We seek the pressure at which Ta2Pb2O7 (Fd-3m) has a volume per atom of 13.943 Å³. A deviation of 0.050 Å³ is accepted. The volume per atom is calculated with PBE, using SIESTA 5.4.2. Only the settings 0, 3, 6 and 12 GPa can be computed. Values between them are not available.

We begin at 0 GPa. The result is 14.464 Å³. So far the result is too high. It is known that pressure lowers the volume per atom. The search therefore moves to 6 GPa. The value there is 13.957 Å³. This is within the tolerance. No further run is needed.